# Finding the share of W replaced by Mo that gives WO3 (P6/mmm) the wanted longitudinal speed of sound

For WO3 (P6/mmm), we want the share of W replaced by Mo at which its longitudinal speed of sound equals 8.73 km/s within 0.07 km/s. Runs with PBE in the unnamed plane-wave code settle this. Calculations were possible only at 0, 33.3, 66.7 and 100 %.

At 0 %, the first calculation gives 7.23 km/s.

Because the starting setting was already at the edge of the range, a result that is too low leaves the search with only one direction to move in. Trying 33.3 % next gives 7.60 km/s.

That moved in the right direction, though not far enough. The next run is further on, at 100 %, with 8.69 km/s.

Since the result now agrees with the target within the tolerance, no further runs are needed.